**Crystals that contain chromium screened for degree of spin polarisation near the Fermi level**

We calculate the degree of spin polarisation near the Fermi level of 12 crystals that contain chromium one after the other with PBE in ABINIT, until a value lies within 4 % of 41 %. The mean atomic mass of each candidate is known in advance:

| candidate | mean atomic mass (u) |
|---|---|
| VCrCl2F6 (Fm-3m) | 28.78 |
| TiCr3O6 (R3) | 29.98 |
| CrSe (wurtzite) | 65.48 |
| CrAs (NiAs type) | 63.46 |
| CrPb (NiAs type) | 129.60 |
| Li2CrTe2 (P-4m2) | 64.22 |
| MnCrO4 (Cmmm) | 28.49 |
| Ti2CrN3 (P-3m1) | 31.63 |
| MgCrO3 (cubic perovskite) | 24.86 |
| CrN (rock salt) | 33.00 |
| Ta2NbCrN4 (P3m1) | 70.35 |
| CrSb (NiAs type) | 86.88 |

Within crystals that contain chromium, earlier results link a higher mean atomic mass to a lower degree of spin polarisation near the Fermi level in most cases. Candidates are chosen with this in mind.

First, MgCrO3 is calculated. Its degree of spin polarisation near the Fermi level is 100 %. Since the value is above the target, the next candidate has a higher mean atomic mass: CrSe at 65.48 u, giving 100 %. The result exceeds the target. Moving to a higher mean atomic mass, we take CrSb (86.88 u), which gives 39 %. The search therefore ends: this is the crystal sought.